## Transverse strain of HfSeS (P2_1/m) as a function of strain along [001] under uniaxial stress

This search looks for the strain along [001] under uniaxial stress at which the transverse strain of HfSeS (P2_1/m) comes to -0.127 %, to within 0.030 %. PBE+D3(BJ) calculations, run in VASP. Runs are possible only at -1.6, -0.8, +0.8 and +1.6 %.

First run at -0.8 % gives 0.146 %.

As a crystal that is stretched in one direction usually shrinks across it, a value that is too high calls for a step toward +1.6 %. That run gives -0.285 %.

Drawing a line through the last two results gives about +0.72 %. At +0.8 % the result is -0.143 %.

Close enough to the target of -0.127 %. Search finished.